The question is which of 14 crystals of space group P3m1 that contain sulfur has a density of 3.669 g/cm³, within 0.090 g/cm³. We calculate the density one candidate at a time, with CHGNet 0.3.0 in the chgnet package. The following table shows the mean atomic mass, which is known for every candidate.

```
candidate	mean atomic mass (u)
FeCuSO	41.86
CdHgS2	94.28
MgZnSeS	50.18
CdSnS2	73.81
CdZnS2	60.48
Cd2SeS	83.96
Cd2HgSeS2	94.75
Zn3HgS4	65.62
Zn4SeS3	54.58
Mg2SeS	39.91
ZnCdSeS	72.21
Zn2SeS	60.45
MgCdS2	50.21
MgZn2CdS4	49.46
```

Among crystals of space group P3m1 that contain sulfur, a higher mean atomic mass has mostly gone with a higher density in earlier results. We use this to decide which candidate to try. The search begins with CdHgS2, whose density turns out to be 5.881 g/cm³. We are above the target, so we move to a lower mean atomic mass and take MgZn2CdS4 (49.46 u). The result is 3.671 g/cm³. So this is the crystal in question, and no further candidates need to be checked.